**Share of Bi replaced by Sb and the volume per atom of Pd3Bi2Se2 (C2/m)**

At which share of Bi replaced by Sb does the volume per atom of Pd3Bi2Se2 (C2/m) reach 21.699 Å³, within 0.060 Å³? PBE calculations in VASP 6.6.1 answer this. The answer is limited to the computed settings, which are 0, 25, 50, 75 and 100 %.

The first run, at 25 %, gives 22.364 Å³.

Too high so far. A second run at 0 % fixes the direction and gives 22.752 Å³.

A linear estimate through the last two points gives about 68 %, so the next run is at 75 %. It yields 21.716 Å³.

The result lies within the tolerance, and the search stops here.

The runs described above appear in the following table in order of execution.

| share replaced (%) | volume per atom (Å³) |
|---|---|
| 25 | 22.364 |
| 0 | 22.752 |
| 75 | 21.716 |